# Controlling the formation energy of NbW3Se4S4 (single layer) with the share of S replaced by Te

The task is to find the share of S replaced by Te that gives NbW3Se4S4 (single layer) a formation energy of -0.79 eV/atom within 0.02 eV/atom. Each run is a PBEsol calculation in GPAW 26.7.0. Runs are restricted to the following settings: 0, 25, 50, 75 and 100 %.

I started at 100 %, which gives -0.39 eV/atom. The opening run was at the limit of the settings and gave too high a value. All other settings are therefore on the same side, and 75 % came next. It returned -0.49 eV/atom. The direction was right, but the step was too small. Going further to 50 % gives -0.59 eV/atom. The last step went the right way but not far enough, so the next run is at 0 %, further along. It gives -0.80 eV/atom. This is close enough to -0.79 eV/atom, and the search ends after four runs. Interpolated, the exact target of -0.79 eV/atom corresponds to about 2.4 %.